## A target density among crystals of three elements

This section seeks, among 11 crystals of three elements, one whose density is 7.7 g/cm³ within 0.3 g/cm³. Each candidate is calculated in turn with PBEsol in VASP. The following table gives the known mean atomic mass of every candidate.

```
candidate  structure  mean atomic mass (u)
ZrWC        P4_2/mcm                 95.69
Co2CuS4       spinel                 44.24
Na2MoO4       spinel                 29.42
InTlS2          R-3m                 95.83
Al5In2As7      I-4m2                 63.50
Ba3SrO4        Pm-3m                 70.45
SrCu7O12        Im-3                 36.22
Hg8SeS7         P3m1                119.26
Rb3FeF6       I4/mmm                 42.62
AlCu2Au      Heusler                 87.76
AuPd2Sn         Ama2                132.13
```

The choice of the next candidate draws on earlier results for crystals of three elements: there, a higher mean atomic mass mostly accompanies a higher density.

With InTlS2 as the first candidate, the result is 6.8 g/cm³. Next comes Hg8SeS7, chosen for its higher mean atomic mass of 119.26 u because the last result was too low, and it yields 7.6 g/cm³. Since the result is close enough to the target of 7.7 g/cm³, this is the crystal sought, found after two runs.